### Dependence of the mean nearest-neighbour distance of B2TeS2 (I4_1md) on the pressure

The question here is which pressure gives B2TeS2 (I4_1md) a mean nearest-neighbour distance of 1.979 Å, within 0.001 Å. It is answered by a series of PET-OMat-S calculations in UPET. Calculations are available only at the settings 0, 1.5, 3 and 4.5 GPa.

A first calculation at 0 GPa gives a value of 2.006 Å. At this stage the value was too high. It is known that pressure usually brings the atoms closer together. The search therefore turned to 1.5 GPa, and the result was 1.997 Å. A straight line through the last two runs reaches the target at about 4.5 GPa. The nearest available setting is 4.5 GPa, which gives 1.979 Å. Since this value is within the tolerance of the target value, no further runs are needed.